Using LAMMPS and Tersoff, a series of runs was performed on Ge (P6_3/mmc) to locate the biaxial strain in the (0001) plane at which its density equals 5.225 g/cm³ within 0.020 g/cm³. Calculations are available only at 0, +1.2, +2.4 and +3.6 %.

The search begins at 0 %, where the result is 5.330 g/cm³.

So far the value is too high. It is known that stretching a crystal usually lowers its density. The search therefore continues with +1.2 %, and the result is 5.228 g/cm³. This value meets the target within the tolerance, and the search is therefore complete.